### Screening crystals that contain cadmium for a target maximum zone-centre phonon frequency without LO shift

I search 12 crystals that contain cadmium for a maximum zone-centre phonon frequency without LO shift of 494.7 cm⁻¹, within 10.0 cm⁻¹, calculating each candidate in turn with PBEsol+D3(BJ) in SIESTA 5.4.2.

For each candidate, the mean nearest-neighbour distance from earlier calculations is:

\begin{tabular}{lrr}
\hline
candidate & structure & mean nearest-neighbour distance (Å) \\
\hline
ZnCdAsI & P3m1 & 2.57 \\
CdSnO3 & R32 & 2.12 \\
Mg4CdSe3S2 & I-4m2 & 2.51 \\
CdAu2SnS4 & I-42m & 2.46 \\
CdHgSeS & P3m1 & 2.56 \\
Mg4CdTeS4 & R3m & 2.49 \\
Cd2HgSeS2 & Cm & 2.51 \\
BaCdC2O6 & R-3m & 1.56 \\
NaCdF3 & cubic perovskite & 2.35 \\
Cd3HgSe2S2 & Pmm2 & 2.54 \\
CdSe & zinc blende & 2.60 \\
Li2CdSnS4 & I-42m & 2.38 \\
\hline
\end{tabular}

In earlier results for crystals that contain cadmium, the maximum zone-centre phonon frequency without LO shift mostly went down when the mean nearest-neighbour distance went up. This guides the search.

1. For CdSe, the first candidate, the maximum zone-centre phonon frequency without LO shift comes out as 186.8 cm⁻¹.
2. Below the target. A crystal with a smaller mean nearest-neighbour distance comes next, NaCdF3 with 2.35 Å, giving 492.4 cm⁻¹.

This crystal meets the target, and I end the search.